One at a time, 9 crystals that contain zirconium are calculated with PET-OMAD-S in UPET until one has a Young's modulus of 310.4 GPa, within 6.0 GPa.

Known values of formation energy from earlier calculations:

| candidate | structure | formation energy (eV/atom) |
|---|---|---|
| ZrHf3CN3 | R3m | -1.758 |
| Zr4ZnPt | C2/m | -0.455 |
| ZrHfAl4C5 | R3m | -0.413 |
| ZrMoSi4 | Cmme | -0.507 |
| Zr2Nb2RuN5 | R3m | -1.185 |
| Zr3CN2 | P-3m1 | -1.672 |
| ZrHfN2 | P3m1 | -1.924 |
| Zr3TiN4 | Pm-3m | -1.921 |
| Zr2HfTaN4 | P3m1 | -1.776 |

Earlier results for crystals that contain zirconium show that those with a higher formation energy mostly have lower values of Young's modulus. This guides the choice. The search starts with Zr3CN2: 357.9 GPa. This is above the target. A candidate with a higher formation energy should help, and ZrMoSi4 has one, at -0.507 eV/atom. Its result is 206.0 GPa. A linear estimate from the last two results points to a formation energy of about -1.308 eV/atom. The nearest remaining candidate is Zr2Nb2RuN5, at -1.185 eV/atom, which gives 310.5 GPa. This is the crystal that was looked for, and the search ends.